The aim was a minimum direct gap of 1.980 eV for CdZnS2 (P3m1), within 0.040 eV, by varying the biaxial strain in the (11-20) plane. Calculations used HSE06@PBE in GPAW. The crystal structures had been relaxed beforehand with PBEsol. Only 0, +1.5, +3 and +4.5 % are available as settings for the runs.

The first run, at 0 %, gives 2.395 eV.

The first run, at one end of the range of settings, gave a value above the target. All remaining settings lay on one side of it. We therefore ran +1.5 % next, which gave 2.235 eV.

The linear estimate is +3.9 %. The nearest setting we can use is +4.5 %. It gives 1.868 eV.

A straight line through the last two runs reaches the target at about +3.6 %. The nearest available setting is +3 %, which gives 2.055 eV.

+3 % and +4.5 % are adjacent settings, and the target of 1.980 eV falls between their results. Neither result lies within the tolerance. The search therefore ends without a match. The nearest result is 2.055 eV, from +3 %. By linear interpolation, the target would be reached near +3.6 %.